# Screening crystals that contain calcium for a target shear modulus

This search goes through 15 crystals that contain calcium, calculating the shear modulus of each in turn with MACE-MPA-0 in MACE, until one reaches 65.0 GPa within 3.0 GPa.

From earlier calculations, each candidate has a known formation energy:

| candidate | structure | formation energy (eV/atom) |
|---|---|---|
| CaTi2PbO6 | Pmm2 | -2.885 |
| CaCd5O6 | P-62m | -1.468 |
| CaZrB4C4 | P4/m | -0.323 |
| Ca2CuSbO4 | P4/mmm | -1.832 |
| CaCeZr2O7 | Imma | -3.458 |
| Ca2MgAs2H4O10 | P-1 | -2.016 |
| CsCaI3 | Cmcm | -1.766 |
| Ca2TaBiO6 | C2/m | -2.691 |
| Ca2LaTaO6 | C2/m | -3.257 |
| CaLaAlO4 | I4mm | -3.346 |
| Ca2SnPbO6 | C2/m | -2.121 |
| BaCaNb2O6 | P4mm | -2.868 |
| CaMgSn2O6 | R3 | -2.319 |
| K2Ca2SbAs | P4mm | -0.828 |
| CsCaYTe3 | Cmcm | -1.366 |

Guiding the choice is a trend from earlier results for crystals that contain calcium: those with a higher formation energy mostly have a lower shear modulus.

For Ca2SnPbO6, the first candidate, the shear modulus is 58.3 GPa. Since the result falls short of the target, CaMgSn2O6 follows, with a lower formation energy of -2.319 eV/atom, and yields 63.0 GPa. The search ends here, after two runs: this crystal meets the target, 65.0 GPa.